I am looking for the share of Si replaced by Ge at which the shear modulus of HfSiS (P4/nmm) comes to 75.75 GPa (within 0.20 GPa), using PET-OMAD-S in UPET. I have set up calculations at 0, 25, 50, 75 and 100 % only. Settings between these values are not possible.

At 50 % I get 80.44 GPa. The value is above the target, and with a single point I cannot tell which way to move. I tried 75 % next and got 76.42 GPa.

The change was in the right direction but too small. At 100 %, further along, the result is 75.20 GPa. No setting meets the tolerance. The target of 75.75 GPa lies between the results for 75 % and 100 %, which are neighbours among the available settings, but neither result is close enough. The closer of the two is 100 %, at 75.20 GPa. A straight line between the two results reaches the target at about 89 %.